The share of Sc replaced by Al giving YSc5N6 (P2/m) a volume per atom of 9.98 Å³ (within 0.10 Å³) is sought. Each run uses PBEsol in VASP. Runs are available only at 0, 20, 60, 80 and 100 %.

Run 1, at 60 %: 10.79 Å³. To see which way to go from a value that is too high, run at 0 %. It gives 11.71 Å³. Wrong way. Try 80 %: 9.94 Å³. This is within the tolerance around the target of 9.98 Å³, so the search ends here after three runs. Interpolation between the bracketing runs gives about 79.1 % for 9.98 Å³.